This search looks for the pressure that gives CaSe (rock salt) a maximum zone-centre phonon frequency without LO shift of 223.2 cm⁻¹, allowing 2.0 cm⁻¹. All runs are done in Quantum ESPRESSO with PBE+D3(BJ). Only the settings 0, 2, 4 and 6 GPa are accessible to the calculations.

A first calculation at 0 GPa gives 187.0 cm⁻¹.

Because the starting setting lies at the edge of the range and its result is too low, the remaining settings all lie on one side. Of these, 4 GPa is run next and yields 212.2 cm⁻¹.

Fitting a straight line to the last two results puts the target near 5.7 GPa. The run is made at 6 GPa, the nearest available setting, and gives 223.7 cm⁻¹.

The result matches 223.2 cm⁻¹ within the tolerance. The search ends here.